## Finding the pressure that gives ZnS (zinc blende) the wanted change in volume per atom

Using PBEsol in GPAW, we look for the pressure at which the change in volume per atom of ZnS (zinc blende) equals -7.586 % to within 0.300 %. Keep in mind that calculations are available only at 2.5, 5, 7.5 and 10 GPa, so the answer has to be one of these settings.

At 2.5 GPa, the first calculation yields -2.895 %. Result of the first run, at an extreme setting: too high. Settings on one side are therefore excluded, and 7.5 GPa is run next. It gives -7.596 %. The target is met within the tolerance, and the search is complete.